The question addressed here is what biaxial strain in the (001) plane gives Si2Ge (C2/m) a volume per atom of 21.66 Å³, to within 0.08 Å³. Each step is a calculation with Tersoff, carried out in LAMMPS. The available settings are limited to -3, -1.5, 0, +1.5 and +3 %.

Starting at 0 %, the value obtained is 20.85 Å³. It is known that stretching a crystal usually gives it more volume. As the value at this point was too low, +1.5 % was chosen next and returned 21.25 Å³. Drawing a straight line through the last two results puts the target near +3.0 %. At +3 %, the nearest setting available, the value is 21.64 Å³. This is within the tolerance of the target, so the search ends here.